Which of 13 crystals of space group R3m that contain selenium has a density of 4.4 g/cm³, within 0.1 g/cm³? The density is calculated with MACE-MPA-0 in MACE, one candidate at a time.

The table lists the known mean atomic mass for each candidate.

| candidate | mean atomic mass (u) |
|---|---|
| MgGeSeC | 47.0 |
| ZrHf2GeSe8 | 96.1 |
| MgZn4SeS4 | 49.3 |
| ZnPbSeS | 95.9 |
| Cd2TeSe | 107.8 |
| Hg2TeSe | 151.9 |
| MnZn4Se5 | 71.1 |
| GeSnTeSe | 99.5 |
| ZnAlAsSe | 61.6 |
| ZnCdSeS | 72.2 |
| Ge4SeS7 | 49.5 |
| CuGeAsSe | 72.5 |
| Ge4Te3Se | 94.0 |

Earlier results for crystals of space group R3m that contain selenium suggest that a higher mean atomic mass usually comes with a higher density. The search uses this.

The first candidate is ZrHf2GeSe8, with a density of 7.2 g/cm³.

That is too high, so the next candidate has a lower mean atomic mass: MgGeSeC, at 47.0 u. It gives 3.9 g/cm³.

A linear estimate from the last two results gives a mean atomic mass of about 54.4 u. The closest remaining candidate is Ge4SeS7, with 49.5 u. It gives 4.0 g/cm³.

The result falls short of the target, so a crystal with a higher mean atomic mass follows. ZnAlAsSe, with 61.6 u, gives 4.4 g/cm³.

That matches 4.4 g/cm³ within the tolerance. The search stops after four runs.